## Pressure as a route to a target lattice parameter a in LiCu4As2P (P4/mmm)

The question is at which pressure the lattice parameter a of LiCu4As2P (P4/mmm) reaches 3.39 Å, within 0.02 Å. Calculations with PBEsol in GPAW answer it. Calculations are available only at 0, 4, 8, 12 and 16 GPa, so the answer must be chosen from these settings.

The first run, at 12 GPa, gives 3.35 Å. Because pressure usually shortens the lattice parameters, a value that is too low calls for a move to 4 GPa. That setting gives 3.67 Å.

Between 4 GPa and 12 GPa the value passes the target, so the search continues at 8 GPa, which gives 3.40 Å. With this result inside the tolerance, the search stops.

The table that follows gives each run in turn, from first to last.

| pressure (GPa) | a (Å) |
|---|---|
| 12 | 3.35 |
| 4 | 3.67 |
| 8 | 3.40 |